For BeSe (zinc blende), the pressure is sought that brings the Grüneisen parameter to 0.653, within 0.009, using LDA calculations in VASP. Calculations are available only at 0, 4, 8 and 12 GPa.

The search starts at 0 GPa, which gives 0.836. Starting from an end of the range gave a value that was too high. All remaining settings lie on one side, and 8 GPa is next. The result is 0.710. By a linear estimate the target lies at about 11.6 GPa. The run at 12 GPa, the nearest setting, gives 0.655. This matches the target within the tolerance. The search ends here, after three runs.

For reference, the full set of runs follows in chronological order.

```json
[
  {"pressure (GPa)": 0, "Grüneisen parameter at 300 K": 0.836},
  {"pressure (GPa)": 8, "Grüneisen parameter at 300 K": 0.710},
  {"pressure (GPa)": 12, "Grüneisen parameter at 300 K": 0.655}
]
```